My aim was a crystal with a band gap of 0.54 eV, within 0.05 eV, chosen from 11 crystals that contain arsenic. I calculated each candidate's band gap in turn with PBEsol+D3(BJ) in GPAW. Before choosing, it helps to look at the formation energy of the candidates, which earlier calculations have already supplied. The table below gathers them.

| candidate | structure | formation energy (eV/atom) |
|---|---|---|
| In2AsP | Pmn2_1 | −0.145 |
| ZnAlAsSe | R3m | −0.481 |
| Ga3AsP2 | P-4m2 | −0.312 |
| Al2GaAsP2 | I-4m2 | −0.398 |
| AlAs | zinc blende | −0.360 |
| ZnSnAs2 | R3m | −0.069 |
| Al4SbAs2P | Pmm2 | −0.294 |
| Al3Sb2As | P3m1 | −0.113 |
| Ga3SbAsP | Pmm2 | −0.186 |
| Al4Ga2As5P | P3m1 | −0.339 |
| SrCaAsCl | Pmmm | −1.704 |

Earlier results for crystals that contain arsenic show that those with a higher formation energy mostly have a smaller band gap, and I used this to guide my choice. The first candidate is Al2GaAsP2, and its band gap comes out as 1.37 eV. The value is too high, so the next candidate has a higher formation energy: ZnSnAs2, at −0.069 eV/atom, giving 0.00 eV. By a straight line through the last two points, the target should lie at a formation energy near −0.199 eV/atom. I chose Ga3SbAsP (−0.186 eV/atom) and got 0.34 eV. A linear estimate points to a formation energy of roughly −0.255 eV/atom. Among the remaining crystals, Al4SbAs2P is closest at −0.294 eV/atom, and its result is 0.56 eV. This is the crystal I was looking for, and the search ends after four runs.